The following question is considered: at which pressure is a mean nearest-neighbour distance of 1.875 Å obtained for MgTiO3 (P4mm), within 0.001 Å? It is answered by calculations with LDA in SIESTA. The settings open to calculation are restricted to 0, 5, 10 and 15 GPa.

The search is begun at 5 GPa, where 1.869 Å is obtained.

Because the current result is too low and pressure usually brings the atoms closer together, the search proceeds to 0 GPa. The value found there is 1.875 Å. Since this falls within the tolerance, the search is complete, two runs having been made.